## Finding the share of Se replaced by Te at which ZnSe (zinc blende) reaches a given entropy at 298 K

We want to find the share of Se replaced by Te that brings the entropy at 298 K of ZnSe (zinc blende) to 40.1 J/(K·mol of atoms), with a tolerance of 0.2 J/(K·mol of atoms), using PET-OMAD-S calculations in UPET. The setting cannot be varied freely here, because results can be obtained at 0, 25, 50, 75 and 100 % and at no other values.

Our first run is made at 100 %, and it gives 40.8 J/(K·mol of atoms).

The first run sat at the very edge of the available settings, and its value came out too high. That leaves only one direction in which to move, so the next run uses 50 %. The result is 39.0 J/(K·mol of atoms).

The straight line through the two latest runs meets the target at about 81 %. Taking the nearest available setting, 75 %, we find 40.0 J/(K·mol of atoms).

Since this is close enough to the target of 40.1 J/(K·mol of atoms), no further runs are needed.